Which biaxial strain in the (0001) plane gives NaSbO3 (R-3) a band gap of 2.702 eV, to within 0.020 eV? Runs with PBEsol in VASP settle the question. You can run the calculation only at -1, -0.5, 0, +0.5 and +1 %.

A first calculation at 0 % gives 2.787 eV.

This lies too high. To learn which way the value moves, a second run at -0.5 % follows, giving 2.870 eV.

A straight line through the last two runs reaches the target at about +0.51 %. The nearest available setting is +0.5 %, which gives 2.699 eV.

This lies within the tolerance, so the search stops.